At which pressure does the mean nearest-neighbour distance of GaInSb2 (R3m) reach 2.665 Å, within 0.003 Å? To answer this, calculations with LDA in SIESTA are run at several settings. For this question we are restricted to runs at 0, 1, 2 and 4 GPa.

At 0 GPa, the initial run gives a value of 2.682 Å. The result up to this point is too high. It is known that pressure usually brings the atoms closer together, so the setting has to be shifted accordingly, and with 2 GPa the calculation gives 2.650 Å. From the last two points, a straight line hits the target at about 1.1 GPa. Running at 1 GPa, as close as the settings allow, yields 2.665 Å. That is within the tolerance around the target of 2.665 Å, which brings the search to an end.